## Pressure as a control on the lattice parameter c of GeC (P3m1)

Which pressure gives GeC (P3m1) a lattice parameter c of 12.847 Å, within 0.020 Å, is the question here, and calculations with r2SCAN in GPAW settle it. Runs are available at 0, 5, 10 and 20 GPa and at no other settings.

At 5 GPa, the first calculation yields 13.121 Å. The value so far is too high. Since pressure usually shortens the lattice parameters, the search moves to 10 GPa, which gives 13.026 Å. A straight line through the last two runs reaches the target at about 19.4 GPa. The nearest available setting is 20 GPa, and it gives 12.860 Å. The value now falls within the tolerance, which ends the search after three runs.